Here we have 9 point defects in crystals that contain gallium. We want one whose maximum gap near the Fermi level is 0.450 eV, give or take 0.050 eV. The runs use r2SCAN in GPAW, one candidate at a time.

For each candidate, earlier calculations provide the distance to the site's neighbours. The following table collects them.

| candidate | crystal structure | defect | mean distance to neighbours (Å) |
|---|---|---|---|
| AlGa4As5 | I-4 | Be-doped, cell of 40 atoms | 2.2880 |
| Ga6SbAs5 | R3 | 20% Si | 2.4061 |
| Al5GaAs6 | Pmm2 | C-doped, cell of 24 atoms | 2.0155 |
| GaAs | zinc blende | Fe-doped, cell of 32 atoms | 2.4309 |
| GaAlAs2 | P3m1 | Be-doped, cell of 48 atoms | 2.3071 |
| AlGaInSb3 | Cm | Sn-doped, cell of 24 atoms | 2.8719 |
| Al2GaAs3 | P3m1 | 25% Si | 2.4044 |
| Al2GaSb3 | P3m1 | Sn-doped, cell of 24 atoms | 2.6431 |
| GaAlN2 | R3m | P-doped, cell of 28 atoms | 2.2185 |

Earlier results hold a useful hint for point defects in crystals that contain gallium. Those with a larger distance to the site's neighbours tend to have a smaller maximum gap near the Fermi level. So the distance to the site's neighbours guides the search.

Our first choice is Be-doped GaAlAs2. The calculated maximum gap near the Fermi level is 1.365 eV. This is too high. So we pick a crystal with a larger distance to the site's neighbours: Fe-doped GaAs, with 2.4309 Å. It gives 0.419 eV. The result is close enough to 0.450 eV, and the search stops here.